Which of these 11 crystals that contain niobium has a formation energy of −0.3712 eV/atom, within 0.0800 eV/atom? We calculate the formation energy one candidate at a time with PBEsol in VASP.

The table shows the mean nearest-neighbour distance of every candidate, taken from earlier calculations.

```
candidate   structure  mean nearest-neighbour distance (Å)
KNbO3            Amm2                                 2.08
NbInO2           R-3m                                 2.33
ScNbGe2Te8         Cm                                 2.72
TiNbW2C4         Pmm2                                 2.18
NbVC2            Imma                                 2.13
NbSbF             R3m                                 2.47
Nb5TeSeS2          Cm                                 2.55
NbWO4          Pmn2_1                                 1.98
Sc2Nb2Al3      P6/mmm                                 2.68
NbGe        rock salt                                 2.60
Nb4AlN3      P6_3/mmc                                 2.25
```

For crystals that contain niobium, earlier results point to a pattern: when the mean nearest-neighbour distance is larger, the formation energy is mostly higher as well. We choose candidates with that in mind. Starting with Nb4AlN3, we get −1.0176 eV/atom. Below the target, so a larger mean nearest-neighbour distance is next: NbSbF with 2.47 Å. Result: −1.0593 eV/atom. The result for NbSbF moved away from the target, against the rule of thumb, so mean nearest-neighbour distance is not all that counts. We continue. Since that is too low, we choose Sc2Nb2Al3, with a larger mean nearest-neighbour distance of 2.68 Å, and obtain −0.3879 eV/atom. That is close enough to −0.3712 eV/atom. This crystal is the answer, and the search took three runs.